This exercise looks for a mean nearest-neighbour distance of 1.59 Å, within 0.03 Å, among 11 crystals that contain oxygen. Candidates are run one after the other with PBE in Quantum ESPRESSO 7.5.

Each candidate's mean atomic mass is already available. The table lists it.

| candidate | mean atomic mass (u) |
|---|---|
| LaNbO4 (I4_1/a) | 49.3 |
| CO2 (P4_32_12) | 14.7 |
| MnFeS2O8 (Amm2) | 25.2 |
| BaSrHf2O6 (Pmm2) | 67.8 |
| ScBiTeO2 (I4mm) | 82.7 |
| ZrSO5 (Pnma) | 29.0 |
| RbTaO3 (Amm2) | 62.9 |
| LaScO3 (cubic perovskite) | 46.4 |
| LaLuO3 (I4/mcm) | 72.4 |
| LaScO3 (P6_3/mmc) | 46.4 |
| SiGe2SnO8 (Pmmm) | 35.0 |

The search is guided by earlier results for crystals that contain oxygen: where the mean atomic mass is higher, the mean nearest-neighbour distance is mostly larger too.

For LaNbO4, the first candidate, the calculation gives 1.98 Å.

The result exceeds the target. We pick a crystal with a lower mean atomic mass, MnFeS2O8 at 25.2 u, and obtain 1.59 Å.

The result matches the target of 1.59 Å, so this is the crystal sought. The search ends after two runs.